Search among hafnium-doped crystals for a target substitution energy

Which of 14 hafnium-doped crystals has a substitution energy of 1.12 eV, within 0.09 eV? To answer this, we calculated the substitution energy of the candidates one at a time, with PBE in GPAW 26.7.0.

As a starting point, the change in volume per atom of each candidate, obtained in earlier calculations, is given in the table below.

```
candidate  crystal structure                                                                 defect  change in volume (%)
CaBe2Ge2              P4/nmm                                             Hf-doped, cell of 40 atoms                  -1.5
TiCo6W                P4/mmm                                             Hf-doped, cell of 32 atoms                   1.3
TaB2                  P6/mmm  Hf-doped, +0.75% biaxial strain in the (0001) plane, cell of 24 atoms                   0.6
TiSi                    Pnma                                             Hf-doped, cell of 32 atoms                   1.1
Zr2BC                   R-3m                                             Hf-doped, cell of 28 atoms                  -0.2
Ti                       fcc                                             Hf-doped, cell of 27 atoms                   1.1
W3MoSi7Ge               Amm2                                             Hf-doped, cell of 24 atoms                   2.1
Li                       bcc                                             Hf-doped, cell of 54 atoms                  -1.0
ZrC                rock salt                                             Hf-doped, cell of 32 atoms                  -0.2
YC2                     Immm      Hf-doped, +1% biaxial strain in the (100) plane, cell of 24 atoms                  -1.7
Ta2NbSi6                C222                                             Hf-doped, cell of 36 atoms                   0.8
La2Bi                 I4/mmm                                             Hf-doped, cell of 30 atoms                  -2.3
LiSc2Ga2              P4/mbm                                             Hf-doped, cell of 30 atoms                  -0.7
ZrTiN2                  R-3m                                             Hf-doped, cell of 28 atoms                   1.7
```

For hafnium-doped crystals, previous results indicate that the substitution energy tends to be lower where the change in volume per atom is larger, and the choice of the next candidate followed this trend. For Hf-doped W3MoSi7Ge, the first candidate, the substitution energy turned out to be 0.22 eV. The result was too low. We therefore chose a candidate with a smaller change in volume per atom, Hf-doped Ta2NbSi6 with 0.8 %, and obtained 0.21 eV. The value for Hf-doped Ta2NbSi6 went the wrong way, contrary to the rule we had assumed, so other influences besides the change in volume per atom must play a part. We kept searching. With the value below the target, we moved to Hf-doped Zr2BC, whose change in volume per atom of -0.2 % is smaller, and found -0.03 eV. Against our expectation, Hf-doped Zr2BC took us further from the target, which shows that the change in volume per atom is not the only factor involved. The search went on nonetheless. Since the value lay below the target, the next candidate was Hf-doped YC2, which has a smaller change in volume per atom of -1.7 %, and its calculation returned 1.17 eV. This is the crystal that was sought, so the search ended here after four runs.